The biaxial strain in the (001) plane at which the strain normal to the plane of GaInSb2 (P-4m2) reaches -1.1 %, within 0.2 %, was determined from PET-OMAD-S+D3(BJ) calculations performed with UPET 0.3.1. No runs are possible at settings other than -2, -1, +1 and +2 %.

A first run at -2 % gave 2.3 %. The value obtained so far was too high. Since a crystal that is stretched in a plane usually gets thinner across it, the search moved to -1 %, which gave 1.1 %. Linear estimation from the last two runs gives approximately +0.8 %. The calculation was therefore performed at +1 %, the nearest setting available, and gave -1.1 %. The deviation from the target of -1.1 % is smaller than the tolerance, and the search was stopped at this point.